Task: find the strain along [0001] under uniaxial stress at which Ga3InTe2Se2 (P3m1) has a density of 5.341 g/cm³ ± 0.008 g/cm³, using PBE+D3(BJ) in the unnamed plane-wave code. Calculations are limited to the settings -2, -1, 0, +1 and +2 %.

A first calculation at 0 % yields 5.414 g/cm³. The current result is too high. Because stretching a crystal usually lowers its density, the step goes to +1 %. It gives 5.379 g/cm³. A linear estimate based on the last two runs gives about +2.1 %. The closest setting available is +2 %, with 5.339 g/cm³. That meets the target 5.341 g/cm³ within the tolerance. Search complete after three runs.